Matching a target mean nearest-neighbour distance of CoRu3 (Imm2) through adjustment of the strain along [010] under uniaxial stress

This section seeks the strain along [010] under uniaxial stress for which CoRu3 (Imm2) attains a mean nearest-neighbour distance of 2.60 Å, allowing a deviation of 0.01 Å. The mean nearest-neighbour distance is calculated with PBE+rVV10L using VASP. Runs were possible at -3, -1.5, 0 and +1.5 % only, and the discussion below is confined to these settings.

Beginning at 0 %, the first run returns 2.58 Å. At +1.5 %, the calculation gives 2.60 Å. This setting was selected because the preceding value was too low and because stretching a crystal usually moves its atoms apart. The result agrees with the target of 2.60 Å to within the tolerance, so no further runs are required.